### Search for a chosen band gap among crystals that contain yttrium

A band gap of 1.94 eV, within 0.08 eV, is sought among 9 crystals that contain yttrium. Candidates are calculated one after another with r2SCAN in the unnamed plane-wave code. The table lists the candidates with their volume per atom. The values come from earlier calculations.

| candidate | volume per atom (Å³) |
|---|---|
| Y2Sc2AlIn3N8 (P2) | 12.400 |
| TbYGa4 (P6/mmm) | 20.923 |
| Y4Sb2Te3 (P-43m) | 41.126 |
| LuYAl2O6 (Pmma) | 10.016 |
| LaY4N5 (R-3m) | 15.408 |
| YGaCO (P6_3mc) | 13.665 |
| YFe3 (R-3m) | 15.804 |
| YSc2N3 (Immm) | 12.506 |
| YGaIn2O6 (P-6m2) | 13.106 |

Among crystals that contain yttrium, a larger volume per atom mostly goes with a smaller band gap, according to earlier results. The search made use of this.

1. First, TbYGa4 is tried. It gives a band gap of 0.00 eV.
2. The result is below the target. So the next candidate has a smaller volume per atom: LuYAl2O6, at 10.016 Å³. It gives 5.11 eV.
3. A linear estimate from the last two results gives a volume per atom of about 16.782 Å³. The closest remaining crystal is YFe3, at 15.804 Å³. Its result is 0.00 eV.
4. The last two results define a straight line. It reaches the target near a volume per atom of 13.607 Å³. YGaCO, with 13.665 Å³, is closest. It yields 1.95 eV.

This crystal is the one sought. The search needed four runs in total.